**Searching crystals of space group R-3 for a given band gap**

We look among 14 crystals of space group R-3 for one whose band gap is 3.93 eV, to within 0.20 eV. Each candidate is calculated separately with PBE in CP2K. From earlier calculations, the mean nearest-neighbour distance of each candidate is already known:

| candidate | mean nearest-neighbour distance (Å) |
|---|---|
| Ir3Se8 | 2.5122 |
| Ga7CCl12 | 2.3982 |
| MgSnO3 | 2.0726 |
| In7CCl12 | 2.6106 |
| La4Zr3O12 | 2.1577 |
| Al7CCl12 | 2.3377 |
| LiNbO3 | 1.9531 |
| LiNbF6 | 1.9411 |
| Ge | 2.5211 |
| LiTaO3 | 1.9581 |
| TiSn3O8 | 2.0405 |
| CaMgC2O6 | 1.4962 |
| Na8HfO6 | 2.2480 |
| La2ScAlO6 | 2.0498 |

The choice is guided by earlier results for crystals of space group R-3, in which a larger mean nearest-neighbour distance mostly meant a smaller band gap. The first crystal calculated is Ge. Result: 0.00 eV. The value falls short. A smaller mean nearest-neighbour distance should help, so LiNbO3, at 1.9531 Å. It gives 3.96 eV. That matches the target of 3.93 eV, so this crystal is the one, found after two runs.